## A worked example: setting the mean nearest-neighbour distance of La3TiAl2O9 (Cmmm) through the biaxial strain in the (001) plane

Our question concerns La3TiAl2O9 (Cmmm): for which biaxial strain in the (001) plane is its mean nearest-neighbour distance equal to 2.038 Å, within a tolerance of 0.001 Å? We answer it by calculation, using VASP 6.6.1 with PBEsol. The calculations can be carried out only at the following settings: -0.8, 0, +0.8 and +1.6 %.

At 0 %, the calculated value is 2.036 Å.
Our result is too low, and we use what is known to decide the next step. As stretching a crystal usually moves its atoms apart, the appropriate setting is +0.8 %. With it we obtain 2.043 Å.
No available setting gives a result within the tolerance. The neighbouring settings 0 % and +0.8 % give results on either side of the target of 2.038 Å, yet both miss it. Of these, 0 % comes closest, with 2.036 Å. Interpolating linearly between them, we would expect the target at about +0.23 %.